**Pressure as a control on the mean nearest-neighbour distance of Al2O3 (R-3c)**

The task was to find the pressure that brought the mean nearest-neighbour distance of Al2O3 (R-3c) to 1.8581 Å, within 0.0007 Å. Calculations were done with PBEsol in Quantum ESPRESSO. Runs were possible only at 0, 2, 4 and 6 GPa.

Starting at 0 GPa, we obtained 1.8635 Å. 2 GPa came next and gave 1.8585 Å. It was chosen because the value had been too high and pressure usually brings the atoms closer together. The value was within the tolerance, which ended the search.